### Search among crystals that contain sulfur for a target minimum direct gap

Which of 12 crystals that contain sulfur has a minimum direct gap of 2.63 eV, within 0.09 eV? Minimum direct gap is calculated for one candidate at a time with AM05 in ABINIT. Crystal structures were relaxed with PBEsol before these calculations. The following table lists the known mean atomic mass of each candidate.

| candidate | structure | mean atomic mass (u) |
|---|---|---|
| Zn2CdS3 | P3m1 | 56.56 |
| Zn3CdTeS3 | P3m1 | 66.54 |
| HgPbSeS | P3m1 | 129.71 |
| Na2S | antifluorite | 26.01 |
| MgPbSeS | P3m1 | 85.63 |
| LaAgSO | P3m1 | 73.71 |
| PbS | rock salt | 119.63 |
| Sc2GeS4 | I-4m2 | 41.54 |
| MgAl2S4 | spinel | 29.50 |
| Li2S | antifluorite | 15.31 |
| Cs4Au6S5 | P31m | 124.92 |
| Zn2SeS | P3m1 | 60.45 |

In earlier results for crystals that contain sulfur, mean atomic mass and minimum direct gap mostly move in opposite directions: a higher mean atomic mass means a smaller minimum direct gap. This informs which candidate is tried.

First calculated: Cs4Au6S5, with a minimum direct gap of 2.37 eV.

Below target. A candidate with a lower mean atomic mass is taken: PbS, mean atomic mass = 119.63 u, giving 0.27 eV.

For PbS, the deviation from the target increased despite the trend in mean atomic mass. The rule of thumb does not hold in every case. Since the value is below the target, Sc2GeS4 is chosen for its lower mean atomic mass (41.54 u). Result: 0.90 eV.

Too low. Next candidate with a lower mean atomic mass: Li2S (15.31 u), result 4.34 eV.

Linear estimate from the last two results: mean atomic mass ≈ 28.35 u. Nearest remaining candidate: MgAl2S4 (29.50 u), result 2.52 eV.

A straight line through the last two results puts the target at a mean atomic mass of about 28.64 u. Of the candidates left, Na2S comes nearest, at 26.01 u, and it gives 2.58 eV.

The result matches 2.63 eV, so this crystal is the one sought. The search ends after six runs.